This section looks for the share of Sn replaced by Pb at which the lattice parameter c of CsSnI3 (cubic perovskite) is 10.90 Å, within 0.01 Å. All runs use BLYP+D3 in SIESTA 5.4.2. The accessible settings are limited to 0, 33.3, 66.7 and 100 %, and no intermediate values can be run.

A first run at 0 % yields 10.85 Å. With the first run at the end of the available range and its result too low, all remaining candidates lie on one side. 66.7 % is tried next and gives 10.93 Å. The last two runs, joined by a straight line, put the target near 42 %. 33.3 % is the closest available setting and gives 10.89 Å. This meets the target: at 33.3 % the result is 10.89 Å, after three runs in total.